We search among 12 sheets that contain selenium for one with an ionisation energy of 5.7 eV within 0.1 eV, computing one candidate after the other with MS2 in GPAW. Before these calculations, PBE+D3(BJ) relaxes the crystal structures. From earlier calculations we already know the band gap of every candidate. The table collects these values.

```
candidate          form  band gap (eV)
HfSeS          4 layers          0.624
Al2SeS         2 layers          2.052
MoSe2          3 layers          1.035
GaSe       single layer          2.484
GaInSeS        3 layers          1.277
Bi2Te2Se       2 layers          0.528
GeSnSe4    single layer          0.406
PtSe2          2 layers          0.368
Ga2TeSe        2 layers          1.412
Ga3Te2Se   single layer          1.708
HfSe2          2 layers          0.582
InSe       single layer          1.983
```

We let earlier results guide the choice: for sheets that contain selenium, the ionisation energy is mostly higher where the band gap is larger.

1. The first candidate is HfSeS, and its ionisation energy comes out as 6.0 eV.
2. Too high, so we turn to a smaller band gap and pick PtSe2 (0.368 eV). The result is 5.0 eV.
3. A straight line through the last two results places the target at a band gap of about 0.547 eV. Among the remaining candidates, Bi2Te2Se comes nearest, with 0.528 eV, and gives 5.2 eV.
4. The value lies below the target, so the next candidate has a larger band gap: HfSe2 at 0.582 eV, giving 5.7 eV.

That matches the target 5.7 eV within the tolerance, and the search stops at this crystal after four runs.